## Search among films that contain strontium for a target ionisation energy

This section records a search among 11 films that contain strontium for one with an ionisation energy of 6.40 eV, within 0.20 eV. Each candidate was calculated in turn with PBEsol in VASP. For each candidate, the band gap is already known from earlier calculations. I collect these values in the following table.

| candidate | crystal structure | film | band gap (eV) |
|---|---|---|---|
| SrCaO2(11-20) | P-6m2 | 3.4 Å | 0.74 |
| Sr3AlN3(0001) | P6_3/m | 10.7 Å | 0.59 |
| Sr2Li2TeC(100) | Pmn2_1 | 8.2 Å | 0.28 |
| SrAs2O6(11-20) | P-31m | 9.8 Å | 2.67 |
| SrTiO3(100) | I4/mcm | 11.0 Å | 2.49 |
| BaSrZr2O6(100) | I-42m | 5.8 Å | 3.73 |
| SrCaSn(010) | Pnma | 10.3 Å | 0.25 |
| Sr3P4(010) | Fdd2 | 4.3 Å | 1.37 |
| SrZn2P2(11-20) | P-3m1 | 8.1 Å | 1.19 |
| SrBiSbO6(11-20) | P312 | 8.2 Å | 0.99 |
| Sr2TiSnO6(100) | I4/m | 11.2 Å | 2.71 |

Among films that contain strontium, earlier results show that those with a larger band gap mostly have a higher ionisation energy. I used this to guide the choice.

My first calculation was for Sr2Li2TeC(100). The result is 2.51 eV.

Since the result is too low, the next candidate has a larger band gap. I chose SrAs2O6(11-20) (2.67 eV), which gives 7.34 eV.

The linear estimate from the last two results is a band gap of about 2.20 eV. Among the remaining crystals, SrTiO3(100) with 2.49 eV is nearest, and its result is 6.31 eV.

This is the crystal sought, with a value that matches 6.40 eV within the tolerance.